Calculations with PBEsol in VASP were run to find the biaxial strain in the (100) plane that brought the volume per atom of GaIn3N4 (Cm) to 14.64 Å³ within 0.04 Å³. The available runs covered -2.4, -1.2, 0, +1.2 and +2.4 %, and nothing in between or beyond.

A first calculation at 0 % returned 14.40 Å³.

It was known that stretching a crystal usually gives it more volume. As the current value was too low, the search moved to +1.2 %, which gave 14.63 Å³. The tolerance was met, and the search ended here.